## Which biaxial strain in the (0001) plane gives SrHfO3 (R-3) the wanted mean nearest-neighbour distance

I looked for the biaxial strain in the (0001) plane at which the mean nearest-neighbour distance of SrHfO3 (R-3) comes to 2.1413 Å, within 0.0010 Å, using r2SCAN in the unnamed plane-wave code. We can only run the calculations at -1, 0, +1 and +2 %.

Starting at 0 % gives 2.1313 Å.
The value so far is too low. Since stretching a crystal usually moves its atoms apart, the next run was +2 %, which gave 2.1514 Å.
Drawing a straight line through the last two results puts the target near +1.0 %. I ran the nearest setting, +1 %, and got 2.1412 Å.
That is close enough to 2.1413 Å, so no further runs are needed.

All runs described above are listed below in the order they were made.

```
strain (%)  mean nearest-neighbour distance (Å)
0                                        2.1313
2                                        2.1514
1                                        2.1412
```